The aim is to find the thickness of a film with (10-10) faces that brings the electron affinity of BN (wurtzite) to 1.236 eV, within a tolerance of 0.050 eV. The calculations are carried out with PW91 in SIESTA. Prior to these calculations, all structures had been relaxed using PBEsol. It should be recorded that runs were possible at 4.4, 6.6, 8.8 and 11 Å and at no other settings.

The series began at 11 Å, with a result of 2.642 eV.
Because the first run was made at the extreme setting and its result was too high, the search can proceed in one direction only. The run at 8.8 Å followed and gave 2.635 eV.
The direction was correct but the step too small. Continuing to 6.6 Å gave 1.391 eV.
The last step went in the right direction but not far enough. The next run, at 4.4 Å, gave 1.260 eV.
The target is thus met within the tolerance, and the search concludes.